The aim is to find the biaxial strain in its plane at which V3GeSe8 (single layer) has a film height of 2.946 Å, to within 0.005 Å. The runs use PBE in VASP 6.6.1. Calculations can be done at 0, +1.2, +2.4 and +4.8 % and at no other setting.

The first run, at 0 %, gives 3.053 Å. We started at the end of the range, and the result came out too high. That leaves settings on one side only. Next is +1.2 %, which gives 3.027 Å. Going by a straight line through the last two results, the target should be near +4.9 %. At +4.8 %, the nearest setting, we get 2.947 Å. This meets the target, and we stop.